This search runs through 12 crystals of space group P3m1, one calculation at a time, until one has a minimum direct gap of 1.571 eV, within 0.090 eV. All calculations use PBEsol+D3(BJ) in GPAW. Before these calculations, each structure was relaxed with another method, PBEsol. We already know the mean atomic mass of all candidates. The table lists it.

```
candidate   mean atomic mass (u)
Al2InSb3                    89.0
AlGa2N3                     34.7
Al2GaIn3N6                  46.0
MgBeHg2Te4                 118.1
B3Sb2P                      51.2
CaBeSeS                     40.0
Zn2SeS                      60.4
MgZn2S3                     41.9
InAlN2                      42.5
AuSbO2                      87.7
ZnCdTe2                    108.2
AlBN2                       16.5
```

In earlier results for crystals of space group P3m1, the mean atomic mass and the minimum direct gap have mostly moved in opposite directions, so that a higher mean atomic mass meant a smaller minimum direct gap. The search follows this trend.

Starting with AlBN2, we find a minimum direct gap of 4.992 eV. This is too high, so the next candidate should have a higher mean atomic mass: ZnCdTe2, with 108.2 u. It gives 0.710 eV. Joining the last two results with a straight line points to a mean atomic mass near 89.8 u. The closest remaining candidate is Al2InSb3, at 89.0 u, which yields 0.656 eV. The result for Al2InSb3 moved away from the target, against the rule of thumb, so the mean atomic mass is not all that counts. The search goes on. Since the value falls short, the search moves to B3Sb2P, whose mean atomic mass of 51.2 u is lower. It gives 1.007 eV. This is too low, so the next candidate should have a lower mean atomic mass: CaBeSeS, with 40.0 u. It gives 1.589 eV. That result lies within the tolerance, which makes this crystal the one being sought. The search ends after five runs.